Search log for K3Sb (P6_3/mmc): which pressure gives a lattice parameter a of 5.597 Å, with a tolerance of 0.020 Å? Each point is a PET-OMAD-S calculation in UPET 0.3.1. Of all possible settings, only 0, 1.5, 3 and 4.5 GPa can be used in a run.

Run 1, at 0 GPa, comes out at 6.011 Å.

Current result is too high, and pressure usually shortens the lattice parameters. That points to 3 GPa, which comes out at 5.690 Å.

A straight line through the last two runs reaches the target near 3.9 GPa. The nearest available setting is 4.5 GPa, which gives 5.590 Å.

This meets the tolerance. Search finished.